**Search among crystals that contain carbon for a given density**

This entry records a search among 11 crystals that contain carbon for one with a density of 6.87 g/cm³, to within 0.30 g/cm³. Candidates are calculated one after another using LDA in VASP 6.6.1. The candidates and their known values of the mean atomic mass are listed below.

| candidate | structure | mean atomic mass (u) |
|---|---|---|
| HfTi2CN2 | P3m1 | 52.4 |
| TiSi3C4 | P3m1 | 22.5 |
| SiSnC2 | Pmm2 | 42.7 |
| NbVC | I-4m2 | 52.0 |
| WSiC2 | P3m1 | 59.0 |
| Ta3VCN3 | P3m1 | 81.0 |
| AuRuC2O6 | R-3 | 41.8 |
| Si7GeSnC7 | R3m | 29.5 |
| TaNbCN | Pmm2 | 75.0 |
| Co2C | Pnnm | 43.3 |
| Zr2Hf2C3N | R3m | 73.7 |

The choice is guided by a trend seen in earlier results for crystals that contain carbon: where the mean atomic mass is higher, the density is mostly higher as well.

For SiSnC2, the first candidate, the calculation gave 4.94 g/cm³. Too low. Following the rule of thumb, HfTi2CN2 was chosen next for its higher mean atomic mass of 52.4 u, and it gave 8.65 g/cm³. A linear estimate from the last two results placed the target at a mean atomic mass of about 47.7 u. The nearest candidate left was NbVC (52.0 u), which gave 6.88 g/cm³. With a result of 6.88 g/cm³, NbVC lies within the tolerance. In total, three runs were needed.